The task is to pick from 9 crystals of four elements the one whose minimum direct gap is 0.61 eV, to within 0.08 eV. Each candidate in turn is calculated with LDA, using CP2K 2026.2.

The table below shows the mean nearest-neighbour distance of each candidate, as found in earlier calculations.

| candidate | mean nearest-neighbour distance (Å) |
|---|---|
| ZnAg2SnS4 (I-4) | 2.36 |
| YSc2In2N5 (R3m) | 2.27 |
| Al2GaB3N6 (P3m1) | 1.65 |
| Al2GaInO6 (Cm) | 1.84 |
| AlGa3SbP3 (Pmm2) | 2.39 |
| AlGa2P2N (I-4m2) | 2.18 |
| MgZn2SnO4 (Cm) | 1.99 |
| AlGaInP3 (Imm2) | 2.38 |
| MgCdHgS3 (P3m1) | 2.48 |

Earlier results for crystals of four elements link the two properties: a larger mean nearest-neighbour distance usually means a smaller minimum direct gap. We use this to choose. We start with AlGaInP3, which gives 1.40 eV. This lies above the target. We move to a larger mean nearest-neighbour distance and pick MgCdHgS3 (2.48 Å). It gives 0.56 eV. This is the crystal we looked for.